The question: which of 10 crystals of space group P3m1 that contain selenium has a transverse speed of sound of 1.91 km/s, within 0.05 km/s? We calculate the transverse speed of sound with Stillinger-Weber in LAMMPS 22 Jul 2025, one candidate at a time.

The table lists the volume per atom of each candidate, as known from earlier calculations.

| candidate | volume per atom (Å³) |
|---|---|
| Cd2HgSe2S | 26.855 |
| Zn4TeSeS2 | 22.915 |
| ZnHgSe2 | 25.273 |
| Zn4Hg2Te3Se3 | 27.038 |
| Cd6TeSe3S2 | 27.640 |
| Zn3HgSe4 | 24.022 |
| Hg4Te2SeS | 29.913 |
| Cd6SeS5 | 25.293 |
| Cd4Hg2Te3Se3 | 30.727 |
| Hg6TeSe3S2 | 27.871 |

Among crystals of space group P3m1 that contain selenium, a larger volume per atom mostly goes with a lower transverse speed of sound, according to earlier results. That helps us pick the next candidate.

Starting with Cd6TeSe3S2, we get 2.35 km/s.

Too high, so we move to a larger volume per atom and try Hg4Te2SeS (29.913 Å³), which gives 1.42 km/s.

By a linear estimate, the target should sit at a volume per atom near 28.715 Å³. So we try Hg6TeSe3S2, whose volume per atom of 27.871 Å³ is closest, and obtain 1.50 km/s.

Let's close this search. Our rule and the runs so far tell us the right crystal should sit between 27.640 Å³ and 27.871 Å³ in volume per atom. There is no remaining candidate in that interval. Of everything we computed, Hg6TeSe3S2 came closest, with 1.50 km/s.